We want the thickness of a film with (10-10) faces at which AlSb (wurtzite) has an electron affinity of 3.744 eV, to within 0.004 eV. The runs below use PBEsol in GPAW 26.7.0. For this question, the choice is limited to 3.8, 7.5, 11.3 and 15.1 Å, since those are the only settings at which runs are possible.

Run 1 is at 11.3 Å and yields 3.735 eV. Too low. One run is not enough to know which way to go, so the next run is at 7.5 Å. It gives 3.734 eV. Since the last step went the wrong way, we go to the other side, to 15.1 Å, and get 3.744 eV. Done after three runs: the setting 15.1 Å gives 3.744 eV, within tolerance.